What biaxial strain in the (100) plane gives B3PN2 (I-4m2) the wanted transverse speed of sound

I want the biaxial strain in the (100) plane at which B3PN2 (I-4m2) has a transverse speed of sound of 8.61 km/s, to within 0.01 km/s. The runs are PBEsol calculations in Quantum ESPRESSO. The settings available to me are -2, -1, 0, +1 and +2 %, and no others.

At 0 % the first run gives 8.73 km/s.

Too high. With a single run I cannot tell the direction, so I make a second run at −2 %, which gives 8.80 km/s.

Wrong direction. Next run at +1 %, on the other side: 8.68 km/s.

Drawing a straight line through the last two results, I expect the target near +2.7 %. I run the closest setting, +2 %, and get 8.61 km/s.

That is inside the tolerance, and I need no further runs.